Calculations with PBEsol in VASP were made to find at which pressure the change in volume per atom of HfNb3N4 (R-3m) would come to -1.78 %, with a tolerance of 0.09 %. Calculations could be performed at 2, 4, 6 and 8 GPa, and at these settings alone.

Starting at 4 GPa, the calculation gave -1.21 %.

The value was too high. Since one run alone did not indicate the direction, a second one followed at 8 GPa, giving -2.34 %.

A straight line through the two most recent runs met the target at roughly 6.0 GPa. Since 6 GPa was the nearest available setting, it was taken next. It gave -1.78 %.

It fell within the tolerance, so the search stopped at this point.